**A screen of crystals of space group P4/nmm for a chosen band gap**

Which of 10 crystals of space group P4/nmm has a band gap of 1.07 eV, within 0.09 eV? The band gap is calculated for one candidate at a time with HSE06 in VASP. The calculations start from structures that were relaxed earlier with PBEsol. The search is guided by the mean atomic mass, which is known for each candidate and listed here.

| candidate | mean atomic mass (u) |
|---|---|
| CaBrF | 46.33 |
| CsRbSnI6 | 122.05 |
| KNaTe | 63.23 |
| KAgTe | 91.52 |
| CaMnAsF | 47.23 |
| Na2Ag2TeSe | 78.05 |
| CuBiSeO | 91.87 |
| CaLiSb | 56.26 |
| CaZnSbF | 61.55 |
| HfSiSe | 95.18 |

The choice of candidates is guided by earlier results for crystals of space group P4/nmm: there, a higher mean atomic mass mostly comes with a smaller band gap.

The search begins with CaBrF, which gives 6.62 eV. Because the value is too high, the search turns to CsRbSnI6, which has a higher mean atomic mass (122.05 u). The calculation gives 0.64 eV. Because the value is too low, the search turns to HfSiSe, which has a lower mean atomic mass (95.18 u). The calculation gives 0.00 eV. The calculation for HfSiSe did not follow the rule of thumb and moved away from the target. This means the mean atomic mass does not account for everything, and further candidates are tried. To bring the value up, the next candidate should have a lower mean atomic mass. The choice is Na2Ag2TeSe, at 78.05 u, which gives 1.01 eV. The target of 1.07 eV is met by Na2Ag2TeSe, with a calculated value of 1.01 eV.